For TiSnC2 (R-3m), we vary the pressure until the lattice parameter c matches 15.51 Å to within 0.01 Å, calculated with PBEsol in VASP. Calculations are available only at 0, 1.5, 3 and 6 GPa.

The first run, at 0 GPa, gives 15.55 Å.

The value obtained so far is too high. It is known that pressure usually shortens the lattice parameters, so the search moves to 1.5 GPa and obtains 15.51 Å. This value falls inside the tolerance, which concludes the search.